Goal: a bulk modulus of 155.41 GPa, within 6.00 GPa, among 9 crystals with the fcc structure. The bulk modulus comes from optB86b-vdW calculations in VASP, one candidate at a time. The following table shows the volume per atom of the candidates, as obtained in earlier calculations.

| candidate | volume per atom (Å³) |
|---|---|
| La | 35.1 |
| Ru | 13.6 |
| Cu | 11.7 |
| Ag | 17.1 |
| Au | 17.5 |
| Pd | 14.9 |
| Ti | 16.9 |
| Pt | 15.4 |
| Ni | 10.6 |

For crystals with the fcc structure, those whose volume per atom is larger have mostly had a bulk modulus that is lower, according to earlier results. That guides which candidate comes next.

First candidate: Pd, with a bulk modulus of 189.40 GPa. Since the value is too high, a larger volume per atom is needed. Au has 17.5 Å³ and gives 158.94 GPa. So this is the crystal that fits the target of 155.41 GPa. The search ends after two runs.